Target for BaPb (Cmcm): a density of 6.945 g/cm³, within 0.020 g/cm³. I vary the biaxial strain in the (001) plane and calculate each setting with PBEsol in VASP 6.6.1. My calculations are restricted to -1.6, -0.8, 0, +0.8 and +1.6 %, so the answer has to come from those runs.

First run at -1.6 %: 7.253 g/cm³. The value so far is too high. Since stretching a crystal usually lowers its density, I moved to 0 %, which gives 7.099 g/cm³.

Drawing a straight line through the last two results, I expect the target near +1.60 %. I run the closest setting, +1.6 %, and get 6.947 g/cm³. That is within the tolerance, so I stop here after three runs.